## Matching a wanted band gap within crystals that contain antimony

The target is a band gap of 1.90 eV, within 0.05 eV, and the candidates are 8 crystals that contain antimony. Calculations with DD-r2SCANH in the unnamed plane-wave code are run for one candidate after another. The crystal structures used here were relaxed beforehand with r2SCAN.

The candidates are listed below together with their mean atomic mass, which does not need to be calculated.

| candidate | structure | mean atomic mass (u) |
|---|---|---|
| Sr2AgSbO6 | I4/m | 50 |
| Al2Ga3Sb5 | R3m | 87 |
| Ba2AgSbO6 | I4/m | 60 |
| BaSrAgSbO6 | I-4 | 55 |
| AlGa4Sb5 | R3m | 91 |
| Al2In3Sb5 | R3m | 101 |
| AlGa4Sb5 | I-4m2 | 91 |
| AlGa2InSb4 | Amm2 | 96 |

Among crystals that contain antimony, a higher mean atomic mass has mostly gone with a smaller band gap in earlier results. This trend guides the choice of candidates.

The first calculation is for AlGa2InSb4. Its band gap comes out as 0.71 eV. To bring the value up, the next candidate should have a lower mean atomic mass. The choice is BaSrAgSbO6, at 55 u, which gives 2.10 eV. By a straight line through the two latest results, the target lies near a mean atomic mass of 61 u. So next is Ba2AgSbO6, at 60 u: 1.92 eV. This value matches 1.90 eV within the tolerance, so this crystal is the one that was looked for.